**Finding the pressure that gives AlAs (zinc blende) a target minimum direct gap**

We ask at which pressure the minimum direct gap of AlAs (zinc blende) reaches 2.23 eV, within 0.05 eV. We answer this with LDA calculations in SIESTA. Calculations are available only at 0, 2, 4 and 6 GPa.

At 0 GPa, the first calculation yields 2.10 eV.

A value that is too low results from the first, extreme setting. Only the settings on one side stay in play. 2 GPa follows and gives 2.33 eV.

Settings 0 GPa and 2 GPa are adjacent, and their results enclose the target of 2.23 eV. Neither is within the tolerance. The search therefore ends without a match. The nearest result is 2.33 eV, obtained with 2 GPa. Interpolation suggests about 1.1 GPa.